Biaxial strain in the (100) plane needed for a chosen density in Ga2Fe6C (P4/mmm)

Which biaxial strain in the (100) plane brings the density of Ga2Fe6C (P4/mmm) to 8.225 g/cm³? We accept results within 0.020 g/cm³. Each run is done with UPET at the PET-OMat-S level. Runs are only possible at -3.6, -2.4, -1.2 and 0 %.

Starting point: 0 %. This gives 7.973 g/cm³. So far the result is too low. From physics, stretching a crystal usually lowers its density. The next setting is chosen on the side this points to. -1.2 % gives 8.096 g/cm³. From a linear estimate, the target lies at about -2.5 %. We pick -2.4 %, the nearest available setting, and get 8.219 g/cm³. That is within the tolerance of the target. The search ends here.

Below is a record of each run. The first row is the first run made.

```
strain (%)  density (g/cm³)
0                     7.973
-1.2                  8.096
-2.4                  8.219
```